Adjustment of the volume per atom of NbC (rock salt) by variation of the strain along [110] under uniaxial stress

This page records a search for the strain along [110] under uniaxial stress that gives NbC (rock salt) a volume per atom of 11.11 Å³, within 0.01 Å³. All runs were made with PBEsol in the unnamed code. Only the settings -1.2, 0, +1.2 and +2.4 % can be used for the runs.

A starting run at -1.2 % yields 10.95 Å³. It is known that stretching a crystal usually gives it more volume. With the current value too low, the search was therefore moved to 0 %, which gave 11.01 Å³. About +2.0 % is obtained as a linear estimate from the last two runs. +2.4 % is the nearest setting available, and 11.15 Å³ is found there. A straight line through the last two runs reaches the target at about +1.7 %. The nearest available setting, +1.2 %, gives 11.08 Å³. A setting that meets the tolerance was not found. The results at +1.2 % and +2.4 %, which are neighbours among the available settings, lie on either side of 11.11 Å³, and the one at +1.2 % is closest, with 11.08 Å³. By linear interpolation, 11.11 Å³ would be reached at about +1.7 %.